## Identifying a crystal with a required density among crystals that contain nitrogen

The aim of this search is to identify, among 14 crystals that contain nitrogen, one whose density equals 5.44 g/cm³ to within 0.40 g/cm³. Each candidate was calculated individually with the unnamed plane-wave code at the r2SCAN+D3(BJ)-ATM level.

For all candidates, the mean atomic mass is available beforehand, as listed below.

```
candidate         structure  mean atomic mass (u)
AlCdNO               Pmc2_1                  42.3
Si3N4                 Fd-3m                  20.0
YScGa6N8               C2/m                  41.5
H4C9N2O                C2/m                   9.8
ZrHf3N4                Cmmm                  85.3
HfAlCN                 P3m1                  57.9
TiSiN2O                P2_1                  24.0
TaNO                 P2_1/c                  70.3
Sc3Al3Ga3In2BN12         P3                  34.7
ScAlN2                 R-3m                  25.0
TaWMo2N4               Pmm2                  76.6
MoN                P6_3/mmc                  55.0
SeC2S2N2               Pnma                  27.9
Sc3InN4                Pmm2                  38.2
```

Among crystals that contain nitrogen, a higher mean atomic mass has in earlier results mostly gone with a higher density. The selection of candidates was guided accordingly.

Starting with Sc3Al3Ga3In2BN12, the calculated density is 4.88 g/cm³. Being below the target, this result points to a higher mean atomic mass. Sc3InN4, with 38.2 u, was therefore calculated next and gives 4.66 g/cm³. The calculation for Sc3InN4 runs counter to the rule of thumb, indicating that factors other than the mean atomic mass also play a role. Since the result is too low, a candidate with a higher mean atomic mass was selected, namely AlCdNO (42.3 u), which gives 5.56 g/cm³. This crystal meets the requirement, and no further candidates were examined.